**Tuning the density of Ca2SiO4 (I4/mmm) by biaxial strain in the (100) plane**

Target: a density of 3.76 g/cm³ for Ca2SiO4 (I4/mmm), within 0.01 g/cm³. I vary the biaxial strain in the (100) plane and calculate with r2SCAN, using the unnamed code. I have no settings other than -1, 0, +1 and +2 % to work with.

I begin with 0 % and get 3.86 g/cm³. So far the result is too high. I know that stretching a crystal usually lowers its density. That points to +1 %, and there I got 3.81 g/cm³. A linear estimate gives about +2.0 %. I take +2 %, the nearest setting, and get 3.76 g/cm³. That is within the tolerance, so I stop here.